**Finding the strain along [001] under uniaxial stress that gives MgZnW2O8 (P2) the right transverse strain**

This search looks for the strain along [001] under uniaxial stress that brings the transverse strain of MgZnW2O8 (P2) to 0.32 %, to within 0.03 %, using PET-OMAD-S in UPET 0.3.1. Runs are available at -1, -0.5, +0.5 and +1 % and at no other settings.

Starting at +0.5 %, the calculation returns −0.16 %. It is known that a crystal that is stretched in one direction usually shrinks across it. Since the value found so far is too low, the search shifts accordingly to −0.5 %, where the result is 0.17 %. A linear estimate from the last two runs points to roughly −0.95 %, so the next run uses the nearest available setting, −1 %, and yields 0.34 %. With that, the target of 0.32 % is met within the tolerance, and three runs turned out to be enough.